# Tuning the film height of Sn2CO2 (single layer) by biaxial strain in its plane

Using VASP 6.6.1 with r2SCAN, I looked for the biaxial strain in its plane at which the film height of Sn2CO2 (single layer) came to 4.39 Å, allowing a deviation of 0.02 Å. The calculations could only be run at 0, +1.5, +3 and +6 %.

I started at 0 %, which gave 4.51 Å. The result from the first run, made at an end setting, was too high. Because no setting existed past that end, the search could only continue in one direction, and +1.5 % gave 4.40 Å. Since that was close enough to 4.39 Å, no further runs were needed.